The biaxial strain in the (111) plane at which Sn (diamond) reaches the wanted volume per atom

Our aim was to tune the biaxial strain in the (111) plane until the volume per atom of Sn (diamond) came within 0.070 Å³ of 35.431 Å³. All runs were done in tblite with GFN1-xTB. The runs were limited to -1.2, 0, +1.2 and +2.4 %, so no other settings were available to us.

The first run, at +1.2 %, gives 34.918 Å³.

Since stretching a crystal usually gives it more volume and our value was too low, it made sense to try +2.4 % next. That run gave 35.397 Å³.

With 35.397 Å³ at +2.4 %, the target is met. Altogether this took two runs.